**Candidates among crystals of space group R32 that contain oxygen with a prescribed maximum zone-centre phonon frequency without LO shift**

A crystal with a maximum zone-centre phonon frequency without LO shift of 350 cm⁻¹, to within 6 cm⁻¹, is to be found among 10 crystals of space group R32 that contain oxygen. Each candidate is calculated in turn with MACE-MPA-0 in MACE. The mean nearest-neighbour distance of each candidate, known from earlier calculations, is listed in the following table.

| candidate | mean nearest-neighbour distance (Å) |
|---|---|
| LiCuOs2O6 | 1.9241 |
| Ba2Au3Sb3O8 | 2.2636 |
| BaSc2SnO6 | 2.0692 |
| LaY3B4O12 | 1.5726 |
| YInO3 | 2.2087 |
| ZrPbBi2O6 | 2.1693 |
| LaGa2BiO6 | 2.0834 |
| LiCuRu2O6 | 1.9120 |
| Li3GaO3 | 1.8300 |
| MgGeO3 | 1.9535 |

The choice was guided by earlier results for crystals of space group R32 that contain oxygen, in which the maximum zone-centre phonon frequency without LO shift is mostly lower where the mean nearest-neighbour distance is larger. The search begins with LiCuOs2O6, which gives 638 cm⁻¹. The last value lies above the target. Moving to a larger mean nearest-neighbour distance, YInO3 (2.2087 Å) is calculated, and 556 cm⁻¹ is obtained. Since the value is too high, a candidate with a larger mean nearest-neighbour distance is chosen. Ba2Au3Sb3O8 (2.2636 Å) gives 347 cm⁻¹. The target of 350 cm⁻¹ is matched within the tolerance by this crystal, and the search was closed after three runs.